Searching crystals that contain bismuth for a wanted mean nearest-neighbour distance

We search 11 crystals that contain bismuth for a mean nearest-neighbour distance of 2.001 Å, within 0.030 Å, and calculate the mean nearest-neighbour distance for one candidate at a time with WC in SIESTA.

For every candidate, the mean atomic mass is already known. The table shows these values.

\begin{tabular}{lrr}
\hline
candidate & structure & mean atomic mass (u) \\
\hline
Bi2SeO2 & I4/mmm & 106 \\
Co3Bi2P2 & C2/m & 94 \\
AuBi3 & P4/mmm & 206 \\
Sc2AlBiO6 & R3 & 42 \\
Ba2TaBiO6 & C2/m & 76 \\
BiAsO4 & I4\_1/a & 58 \\
Ba2NbBiO6 & P4/mmm & 67 \\
ZrCoBi & half-Heusler & 120 \\
KBa2Bi3O9 & P-3m1 & 72 \\
BiP6 & C2/m & 56 \\
Zn3BiP & Pmm2 & 87 \\
\hline
\end{tabular}

The choice follows a trend from earlier results. In crystals that contain bismuth, the mean nearest-neighbour distance is mostly larger when the mean atomic mass is higher.

1. We start with KBa2Bi3O9, whose mean nearest-neighbour distance comes out at 2.326 Å.
2. With the result above the target, we turn to a lower mean atomic mass. The candidate Sc2AlBiO6 has a mean atomic mass of 42 u and gives 2.017 Å.

The search stops here, after two runs, because this crystal meets the target closely enough.